## Adjusting the biaxial strain in the (001) plane to set the volume per atom of La2ZnAu (P4/mmm)

To determine at which biaxial strain in the (001) plane the volume per atom of La2ZnAu (P4/mmm) comes to 27.28 Å³ (within 0.02 Å³), we performed a series of PET-OMat-S calculations with UPET. Runs can be carried out only at 0, +0.8, +1.6 and +2.4 %, with no intermediate settings.

At 0 %, the initial run returns 26.81 Å³. With the current value too low, the choice of the next setting follows from the fact that stretching a crystal usually gives it more volume. Accordingly, +1.6 % is calculated next and yields 27.09 Å³. A straight line through the last two runs reaches the target at about +2.69 %. The nearest available setting is +2.4 %, which gives 27.27 Å³. The result lies close enough to 27.28 Å³ to fall within the tolerance, and no further runs are needed.